# Thickness of a film with (11-20) faces required for a target mean nearest-neighbour distance in BP (R-3m)

The aim is the thickness of a film with (11-20) faces at which BP (R-3m) has a mean nearest-neighbour distance of 1.806 Å, within 0.001 Å. Runs with PBE in GPAW 26.7.0 are used to find it. Runs are available only at 4.8, 6.4, 8.1 and 9.7 Å.

At 8.1 Å, the first result is 1.819 Å.

The value is above the target. To find the direction, a second run is made at 6.4 Å, giving 1.806 Å. This lies within the tolerance of the target, so the search ends.